### Which share of Te replaced by Se gives BeCu2GeTe4 (I-4) the wanted density

Goal: find the share of Te replaced by Se at which the density of BeCu2GeTe4 (I-4) reaches 5.91 g/cm³, within 0.02 g/cm³. Calculations with PBEsol in the unnamed code are used to answer this. Of all possible settings, only 0, 25, 50, 75 and 100 % can be used in a run.

Starting point 0 % yields 5.97 g/cm³. With the starting run at the edge of the range and its value too high, all remaining candidates lie on one side. Result for 25 %: 5.88 g/cm³. Between the neighbouring settings 0 % and 25 % the result passes 5.91 g/cm³, but neither run lands within tolerance. Best available is 25 % (5.88 g/cm³). Interpolating linearly gives about 17 %.